### Target band gap among crystals of space group R-3c that contain oxygen

Candidates are taken from 11 crystals of space group R-3c that contain oxygen and calculated one by one with the unnamed plane-wave code at the r2SCAN+rVV10 level, until one has a band gap within 0.20 eV of 3.74 eV.

The table lists the volume per atom of every candidate, taken from earlier calculations.

| candidate | volume per atom (Å³) |
|---|---|
| La2O3 | 17.39 |
| LiOsO3 | 9.68 |
| Sc2O3 | 11.60 |
| GaBO3 | 8.51 |
| ScBO3 | 9.94 |
| MgCO3 | 9.17 |
| In2O3 | 12.64 |
| InBO3 | 10.40 |
| AlBO3 | 7.87 |
| Y2O3 | 14.44 |
| Al2O3 | 8.47 |

For crystals of space group R-3c that contain oxygen, earlier results indicate that the band gap is mostly smaller where the volume per atom is larger. Candidates are selected accordingly.

GaBO3 is calculated first. Result: 5.10 eV. The value is too high. InBO3, whose volume per atom is larger at 10.40 Å³, is calculated next and gives 3.63 eV. The result matches 3.74 eV, so this crystal is the one sought. The search ends after two runs.